At what biaxial strain in the (0001) plane does Ti8C5 (R-3m) reach a volume per atom of 12.24 Å³, within 0.01 Å³? Calculations with PBEsol in the unnamed plane-wave code can answer that, as follows. Only the following settings can be run: 0, +0.5, +1 and +1.5 %.

The first run, at 0 %, gives 12.07 Å³.

Here it helps to recall that stretching a crystal usually gives it more volume. The value is currently too low, so the next run uses +0.5 % and gives 12.16 Å³.

From a straight line through the two most recent results, the target should be at about +0.94 %. The run at +1 %, as close as possible to that, gives 12.24 Å³.

That is within tolerance of the target, so the search stops here.